## Adjusting strain along [001] under uniaxial stress to obtain a given phonon-limited hole mobility at 300 K across the stress for GaAlAs2 (P-4m2)

I want to find the strain along [001] under uniaxial stress at which GaAlAs2 (P-4m2) has a phonon-limited hole mobility at 300 K across the stress of 267.7 cm²/(V s), within 6.0 cm²/(V s). For this, I run PBEsol calculations in Quantum ESPRESSO 7.5. For the mobility, the bands were fitted to HSE06 in VASP, and the electron–phonon couplings come from a GGA in Quantum ESPRESSO. The set of settings I can compute is fixed to -0.8, 0, +0.8 and +1.6 %, and no other setting can be checked.

At 0 %, the first calculation yields 222.1 cm²/(V s).

With the value below the target and only one run done, I probe at +0.8 %. The result is 267.0 cm²/(V s).

With this the target is met, and I close the search after two runs.